The task is to determine the pressure that brings the density of ScNbO4 (P-4m2) to 5.271 g/cm³ ± 0.010 g/cm³, by calculations with SevenNet-0 in SevenNet 0.13.0. Calculations are available only at 0, 2, 4 and 6 GPa.

Run one is made at 6 GPa and gives 5.395 g/cm³.
The value so far is too high. Since pressure raises the density, the next setting is 4 GPa. It gives 5.335 g/cm³.
A linear estimate from the last two results puts the target near 1.9 GPa. The closest setting available, 2 GPa, gives 5.271 g/cm³.
With the target at 5.271 g/cm³, the result falls within the tolerance. The search therefore stops.